At which strain along [1-100] under uniaxial stress does the mean nearest-neighbour distance of ZrTaCN (P3m1) reach 2.2504 Å, within 0.0010 Å? Calculations with PET-OMat-S in UPET answer this. The available settings are limited to -2.4, -1.2, 0, +1.2 and +2.4 %.

The run at 0 % comes first and gives 2.2739 Å.
So far the value was too high. The next setting, −2.4 %, lies on the side indicated by the fact that stretching a crystal usually moves its atoms apart. Its result was 2.2510 Å.
The value is close enough to the target, so no further run is needed. The search took two runs.